Calculations with PBE in GPAW are run on 13 crystals that contain arsenic, one after the other, until one has a band gap of 0.298 eV within 0.060 eV. All structures had first been relaxed using PBEsol.

The table below gives the known mean atomic mass for each candidate.

```
candidate,mean atomic mass (u)
AlGa4As2P3 (Cm),54.86
Y2AsN (P3m1),66.69
In7BAs8 (Pmm2),88.37
Ga5InAs3P3 (Pm),65.09
KCrAs2S7 (C2),42.31
K3Na3Cu6As4 (Cm),54.20
GaIn3Sb3As (Aem2),106.80
YScTa2Ga4As4 (C222),89.53
AlGaIn3As2P3 (Pm),68.39
AgAsF4 (Cmmm),43.13
Ga3AsN2 (Imm2),52.02
FePdAs2Se2 (P2_1),78.34
CdHgAsBr (R3m),116.96
```

For crystals that contain arsenic, a higher mean atomic mass mostly goes with a smaller band gap. The choice of candidate follows this. The search begins with AlGa4As2P3. The calculated band gap is 1.438 eV. Too high. Next is GaIn3Sb3As, whose mean atomic mass is higher at 106.80 u. The result is 0.000 eV. A straight line through the last two results puts the target at a mean atomic mass of about 96.04 u. Of those left, YScTa2Ga4As4 is nearest, with 89.53 u. It gives 0.000 eV. To bring the value up, a crystal with a lower mean atomic mass is chosen. This is FePdAs2Se2 (78.34 u), which gives 0.304 eV. That is within the tolerance, so this crystal is the one sought. The search took four runs.